### Target band gap of GaInO3 (P6_3/mmc): scan over share of In replaced by Sc

The aim was to find the share of In replaced by Sc at which the band gap of GaInO3 (P6_3/mmc) reached 2.6 eV, within 0.1 eV. This was answered with r2SCAN calculations in the unnamed plane-wave code. No runs were possible between or beyond the listed settings, which were 0, 25, 50, 75 and 100 %.

The search began at 50 %, which gave 3.0 eV. Too high so far. One run alone could not show the direction, and a second was made at 0 %, with 2.2 eV. The last two runs, joined by a straight line, met the target near 25 %. The next run used 25 %, as near as was available, and gave 2.6 eV. With 2.6 eV at 25 %, the target was reached. In all, three runs were made.